# Searching crystals that contain tellurium for a target minimum direct gap

The question is which of 15 crystals that contain tellurium has a minimum direct gap of 0.23 eV, within 0.05 eV. We calculate the minimum direct gap for one candidate at a time, with r2SCAN+rVV10 in VASP. Before these calculations, all structures were relaxed with r2SCAN+D3(BJ).

We already know the mean atomic mass of all candidates, as listed here.

| candidate | mean atomic mass (u) |
|---|---|
| WMoTeS3 (Pm) | 83.93 |
| Ga6Te2Se3S (Cm) | 78.54 |
| Ga2In4TeSe5 (Cm) | 93.43 |
| InTe (P-6m2) | 121.21 |
| Mo3TeSeS4 (Cm) | 69.18 |
| Bi2Sb4Te8Se (Cm) | 133.65 |
| TeBr (C2/m) | 103.75 |
| In6Te2Se3S (Cm) | 101.09 |
| Sb4Te3Se3 (Cm) | 110.68 |
| Sc6Te7Se2 (C2/m) | 88.06 |
| MoTeS (P6_3mc) | 85.20 |
| WMoTe2Se2 (P3m1) | 115.49 |
| BiSbTe2Se (P2/m) | 132.98 |
| GeSnBi4Te8 (Cm) | 146.29 |
| Al6Te2Se3S (Cm) | 57.17 |

Among crystals that contain tellurium, a higher mean atomic mass mostly goes with a smaller minimum direct gap, as earlier results show. We use this to choose which candidate to calculate. Run 1: Ga6Te2Se3S, which gives 1.17 eV. Since we are above the target, we move to a higher mean atomic mass. BiSbTe2Se, at 132.98 u, gives 0.30 eV. Joining the two latest results by a straight line, we expect the target near a mean atomic mass of 137.36 u. We take Bi2Sb4Te8Se, whose mean atomic mass of 133.65 u is nearest, and obtain 0.45 eV. Against expectation, the value for Bi2Sb4Te8Se moved away from the target. We keep in mind that the mean atomic mass is only a rough guide and carry on. We are above the target and go to a higher mean atomic mass: the calculation for GeSnBi4Te8, with a mean atomic mass of 146.29 u, yields 0.27 eV. The search is complete: this is the crystal we were after, found after four runs.